**The thickness of a film with (11-20) faces at which Al4Bi2SbP (P3m1) reaches a given ionisation energy**

This part of the data set asks at which thickness of a film with (11-20) faces the ionisation energy of Al4Bi2SbP (P3m1) reaches 4.60 eV, within 0.03 eV. The answer comes from calculations with PBE in VASP. Within this data set, results can only be looked up at 4.3, 6.5, 8.7 and 10.8 Å.

The search starts at 4.3 Å, where the result is 5.14 eV. The search started at one end of the available settings. That first value is too high, so the remaining candidates all lie on one side, and 8.7 Å comes next. Its result is 4.71 eV. That moved toward the target without reaching it. Going further, to 10.8 Å, gives 4.59 eV. The result is within the tolerance, so the search stops here.